The aim is to find the pressure for which ScInGe2Te5 (P3m1) has a lattice parameter a of 4.036 Å, with a tolerance of 0.010 Å. Each run is a calculation with rev-vdW-DF2 in VASP. Calculations are available only at the following settings: 0, 1, 2 and 4 GPa.

The first run, at 1 GPa, gives 4.103 Å. The value so far is too high. Since pressure usually shortens the lattice parameters, the next run moves to 4 GPa, which gives 4.016 Å. With the target somewhere between the results at 1 GPa and 4 GPa, the next run goes to 2 GPa and gives 4.069 Å. The closest result is 4.016 Å, obtained with 4 GPa. That setting and its neighbour form the pair 2 GPa and 4 GPa, whose results bracket 4.036 Å without either falling within the tolerance. A straight line between them meets the target at approximately 3.2 GPa.